# Finding the pressure that gives ZrTi2NbSi4 (Pmm2) the wanted lattice parameter b

The goal is a lattice parameter b of 7.538 Å for ZrTi2NbSi4 (Pmm2), within 0.002 Å. We change the pressure and calculate the lattice parameter b with PBEsol, using VASP. Pick the setting from this list: 0, 2.5, 5 and 10 GPa. Other values cannot be run.

The first run is at 2.5 GPa. It gives 7.570 Å.

With 10 GPa we get 7.537 Å. We chose this setting because the last value was too high and pressure usually shortens the lattice parameters. This is close enough to 7.538 Å. We stop after two runs.